Target density within crystals that contain arsenic: candidate search

From 8 crystals that contain arsenic, a crystal with a density of 5.03 g/cm³, within 0.08 g/cm³, is to be found. Candidates are calculated singly with PET-OMat-S+D3(BJ) in UPET.

Known values of the mean atomic mass for all candidates are as follows.

```
candidate     structure  mean atomic mass (u)
TaNb3As2P2           Cm                 83.93
InAs        zinc blende                 94.87
In5As3N2             C2                 82.69
AlGa3AsP3            Cm                 50.50
SrPbAsBr           Pmm2                112.41
Al2AsP               Pm                 39.96
SbAsSe3            Pnma                 86.72
Ga5AsP4            Imm2                 54.74
```

The choice is guided by a trend seen in earlier results for crystals that contain arsenic: the mean atomic mass and the density mostly rise together. The first candidate is Al2AsP, with a density of 3.09 g/cm³. The result is too low. In5As3N2, whose mean atomic mass is higher at 82.69 u, follows and gives 6.12 g/cm³. Too high. A lower mean atomic mass is chosen next, that of Ga5AsP4 (54.74 u), which yields 4.39 g/cm³. The search is recorded as unsuccessful after three runs. The mean atomic mass of the wanted crystal should lie between 54.74 u and 82.69 u, as inferred from the results and the rule that guided the search. Among the untried candidates, none has a mean atomic mass in that range. Of the computed crystals, Ga5AsP4 came closest, at 4.39 g/cm³.